Density of Ti4AlInO2 (P-6m2) as a function of biaxial strain in the (10-10) plane

I wanted to know at which biaxial strain in the (10-10) plane the density of Ti4AlInO2 (P-6m2) reaches 5.33 g/cm³, within 0.01 g/cm³. I answered this with calculations using CHGNet 0.3.0 in the chgnet package. My runs can be set up at -1.6, -0.8, 0, +0.8 and +1.6 % and nowhere else.

The first run, at -1.6 %, gives 5.41 g/cm³. So far the value is too high. Since stretching a crystal usually lowers its density, I moved to 0 %, which gives 5.36 g/cm³. Taking the last two runs and joining them by a straight line gives about +0.96 % for the target. Running +0.8 %, the closest available, gives 5.33 g/cm³. I accepted this value, since it lies within the tolerance, and made no further runs.